The question here is which of 13 crystals that contain phosphorus has an elastic constant C11 of 279.63 GPa, within 10.00 GPa. The elastic constant C11 is calculated with PET-OMAD-S in UPET, one candidate at a time.

The following table gives the volume per atom of the candidates, as found in earlier calculations.

```
candidate   structure  volume per atom (Å³)
InB3P4          P-4m2                 14.26
AlGaPN          P-6m2                 15.34
Cd2PCl            R3m                 27.27
B4AsPN2         P-42m                  9.06
AlIn2SbP2        P3m1                 26.26
TaVMoP3           P-6                 14.14
GaIn3As2P2      P-4m2                 25.38
B2PN             P3m1                  8.68
MgGeP2          I-42d                 21.94
GaIn2P3         I-4m2                 23.57
In3SbP2          P3m1                 28.22
Al5InAsP5          R3                 21.59
Ca2PI            R-3m                 28.53
```

For crystals that contain phosphorus, a larger volume per atom mostly goes with a lower elastic constant C11, as earlier results show. We use this to choose among the candidates.

1. The search opens with Ca2PI, whose elastic constant C11 is 70.61 GPa.
2. That falls short, so a crystal with a smaller volume per atom is next. For AlGaPN, with a volume per atom of 15.34 Å³, we find 113.29 GPa.
3. This is too low, so we turn to a crystal with a smaller volume per atom: B2PN, with 8.68 Å³. It gives 378.59 GPa.
4. A linear estimate from the last two results suggests a volume per atom near 11.16 Å³. The closest remaining candidate is B4AsPN2, at 9.06 Å³, which yields 369.33 GPa.
5. Being above the target, this points to a larger volume per atom, so we try InB3P4 at 14.26 Å³. It yields 220.85 GPa.
6. The last two results, taken along a straight line, point to a volume per atom of about 12.20 Å³. Among those left, TaVMoP3 with 14.14 Å³ is nearest, and it gives 282.11 GPa.

The result agrees with 279.63 GPa within the tolerance, so this is the crystal that was sought.